### Finding the pressure that gives Ga3InTeSe3 (P3m1) a target lattice parameter c

The aim of this search is to find the pressure at which the lattice parameter c of Ga3InTeSe3 (P3m1) reaches 16.352 Å, within 0.050 Å. Each run is a MACE-MPA-0+D3(BJ) calculation in MACE. Only the settings 0, 1.5, 3 and 6 GPa can be computed.

The starting point is 0 GPa, and the result there is 16.651 Å. A result that is too high can be corrected with a known relation, namely that pressure usually shortens the lattice parameters. Following it, the search continues at 1.5 GPa, which gives 16.352 Å. With this result inside the tolerance, the workflow stops, having used two runs in total.